The question here: at what strain along [100] under uniaxial stress does the density of Se3Cl2 (P2_1/c) reach 3.90 g/cm³, within 0.01 g/cm³? We answer it with PET-MAD-S 1.6+D3(BJ) calculations in UPET 0.3.1. Keep in mind that the runs are limited to -2.4, -1.2, 0, +1.2 and +2.4 %.

Our first calculation is at +2.4 %, and it gives 3.84 g/cm³.
So far the result is too low. We know that stretching a crystal usually lowers its density. That points us to +1.2 %, and this run gives 3.87 g/cm³.
The last two runs, joined by a straight line, point to roughly 0.0 %. We take 0 %, the nearest option, which gives 3.90 g/cm³.
This is within tolerance: 3.90 g/cm³ at 0 %, found in three runs.